Using LAMMPS with Stillinger-Weber, candidates among 15 crystals that contain mercury are calculated one by one until one has a transverse speed of sound of 2.293 km/s, within 0.030 km/s.

Already available for all candidates is the mean atomic mass:

```
candidate             mean atomic mass (u)
Zn4Hg4Te5S3 (P3m1)                   112.4
CdHgS2 (Pmn2_1)                       94.3
ZnCd2Hg3Te6 (Cm)                     138.1
Zn3Hg3Te5S (P3m1)                    122.3
Zn5CdHg2Te8 (Pm)                     116.3
Hg2SeS (R3m)                         128.1
Hg4Te3Se (P-4m2)                     158.0
Zn3CdHgS5 (R3m)                       66.9
Zn2Cd3HgSe6 (Cm)                      95.2
Cd3HgTe2Se2 (P3m1)                   118.9
CdHg2Te3 (P3m1)                      149.4
CdHg3Te4 (P-43m)                     153.1
Zn2CdHg5Se4S4 (Amm2)                 105.6
HgZnTe2 (P-4m2)                      130.3
Zn4HgS5 (I-4m2)                       62.2
```

For crystals that contain mercury, earlier results link a higher mean atomic mass with a lower transverse speed of sound in most cases. Candidates are picked with this in mind.

First candidate: Hg2SeS, with a transverse speed of sound of 1.631 km/s. The result is below target. Next comes Zn3CdHgS5, whose mean atomic mass is lower at 66.9 u, and it gives 2.490 km/s. To bring the value down, CdHgS2 is chosen (mean atomic mass 94.3 u, higher). Result: 2.274 km/s. Close enough to 2.293 km/s, so this crystal is the answer. Stopped after three runs.